## Screening crystals of space group P-4m2 for a target mean nearest-neighbour distance

Goal: find which of 11 crystals of space group P-4m2 has a mean nearest-neighbour distance of 1.63 Å, within 0.04 Å. We calculate the mean nearest-neighbour distance one candidate at a time with PET-OMat-S in UPET 0.3.1.

For guidance we list the known mean atomic mass of each candidate:

```
candidate      mean atomic mass (u)
Zn2Co2Ru2SiGe                  68.9
ZrHfSe4                        97.6
ZrTa2SiO8                      50.8
HfGeO4                         52.5
AlB3N4                         14.4
Ba2Mg4Pb3Sb                   111.5
Y2MnIrPb2                     139.9
MnHgS2                         79.9
TiAl2GaSb4                     82.3
TiV3W8                        139.3
Ca3LaGe8                       70.0
```

Earlier results for crystals of space group P-4m2 show that those with a higher mean atomic mass mostly have a larger mean nearest-neighbour distance. This guides the choice of candidates.

First candidate: MnHgS2. Its mean nearest-neighbour distance comes out at 2.47 Å.

That is too high, so we move to a crystal with a lower mean atomic mass: AlB3N4, at 14.4 u. It gives 1.63 Å.

The result meets the target of 1.63 Å, so this crystal is the answer.